The aim here is to find the strain along [110] under uniaxial stress at which Ba2ZrPbO6 (P4/mmm) has a volume per atom of 15.34 Å³ to within 0.02 Å³. We address this with PET-OMat-S+D3(BJ) in UPET 0.3.1. Runs are available at -2, -1, 0, +1 and +2 % and at no other settings.

Beginning at 0 %, we find 15.47 Å³. The value so far is too high. Since stretching a crystal usually gives it more volume, the next run moved to -1 %, which gave 15.40 Å³. From a straight line through the last pair of results, the target should be reached near -1.9 %. The nearest setting available to us is -2 %, and it yields 15.33 Å³. This is within the tolerance of the target value, so the search ends here after three runs.